### Step by step: matching a target minimum direct gap among crystals of three elements

Which of these 12 crystals of three elements has a minimum direct gap of 2.1 eV, to within 0.1 eV? To find out, we calculate the minimum direct gap for one candidate at a time, using PBEsol in VASP 6.6.1. To guide the search, we can use the mean atomic mass, which is known for all candidates. Here it is:

| candidate | structure | mean atomic mass (u) |
|---|---|---|
| Cu5Ag3O4 | Cm | 58.78 |
| Zn2GeO3 | P3m1 | 41.90 |
| Ru8Si7Ge | R3 | 67.36 |
| Y3In2N5 | R-3m | 56.64 |
| BaMg2P2 | I4/mmm | 49.58 |
| AlB2Sb3 | I-4m2 | 68.98 |
| Sc2TiO5 | Cmc2_1 | 27.22 |
| BaZnF4 | R-3m | 46.45 |
| BaLiBi | P6_3/mmc | 117.75 |
| LaScO3 | cubic perovskite | 46.37 |
| AlGa5Sb6 | Cm | 92.18 |
| TiNiSi | half-Heusler | 44.88 |

Earlier calculations on crystals of three elements show a trend that guides our choice: crystals of this kind with a higher mean atomic mass mostly have a smaller minimum direct gap.

First we take AlB2Sb3, for which the minimum direct gap is 0.2 eV.

Since the value is too low, a crystal with a lower mean atomic mass is chosen next. This is Zn2GeO3, with 41.90 u, and it gives 0.9 eV.

Too low. So the next pick has a lower mean atomic mass. Sc2TiO5, with 27.22 u, gives 3.3 eV.

Here the search stops without a result. If we follow the rule that guided it and look at the values gathered so far, the mean atomic mass we are after should be between 27.22 u and 41.90 u. No untried candidate sits inside those bounds. Of all the crystals we computed in three runs, Sc2TiO5 came closest, with a value of 3.3 eV.